The aim is to find, among 10 crystals of space group P-43m, one with a transverse speed of sound of 4.0 km/s ± 0.1 km/s. Candidates are calculated one by one with PET-MAD-S 1.6 in UPET. Known values of the mean atomic mass for all candidates:

```
candidate	mean atomic mass (u)
InB3Sb4	79.29
Li4Zn4Sb3P	57.13
TaNbTl6Se8	133.24
InB3As4	55.87
InB3N4	25.41
Cu4IBr3	77.60
Ge5C3	49.90
LiZnN	28.78
B4PN3	14.53
InB3P4	33.89
```

Earlier data on crystals of space group P-43m show a trend. A higher mean atomic mass mostly comes with a lower transverse speed of sound. The first candidate is InB3P4. Its transverse speed of sound comes out at 4.5 km/s. The result exceeds the target. We move to Ge5C3, with a higher mean atomic mass of 49.90 u, and get 4.1 km/s. This meets the target of 4.0 km/s. The search ends here.